Picking one of the crystals that contain beryllium by its minimum direct gap

Task: which of 14 crystals that contain beryllium has a minimum direct gap of 3.21 eV, within 0.20 eV? We calculate the minimum direct gap with PBEsol in VASP, one candidate at a time.

Here is the volume per atom for each candidate, taken from earlier calculations.

| candidate | structure | volume per atom (Å³) |
|---|---|---|
| ZnBeGe2N4 | I-4 | 10.2 |
| MgBe2N2 | P-3m1 | 7.6 |
| KBe2BO3F2 | R32 | 11.8 |
| KBe2BO3F2 | R-3c | 11.8 |
| ZnBeS2 | P6_3mc | 16.7 |
| BeAl2SiN4 | I-42m | 9.4 |
| BeO | wurtzite | 6.9 |
| BeH2 | rutile | 5.6 |
| Be2GeSnP4 | I-4 | 18.4 |
| Zn2BeHgTe4 | C2 | 27.9 |
| Na2BeSiO4 | Pc | 10.8 |
| ZnBeCdSe3 | P3m1 | 22.3 |
| BaBeTe2 | R-3m | 29.3 |
| Be4CdSe2S3 | R3m | 17.2 |

This rule holds for crystals that contain beryllium in earlier results: if the volume per atom is larger, the minimum direct gap is mostly smaller. It guides the search.

First we calculate BaBeTe2. Its minimum direct gap is 0.90 eV.

The result is too low, so we go to a smaller volume per atom. The next candidate is ZnBeCdSe3 (volume per atom 22.3 Å³). We get 1.07 eV.

This falls short. We try ZnBeS2, with a smaller volume per atom of 16.7 Å³. It gives 3.16 eV.

This is the crystal we were looking for.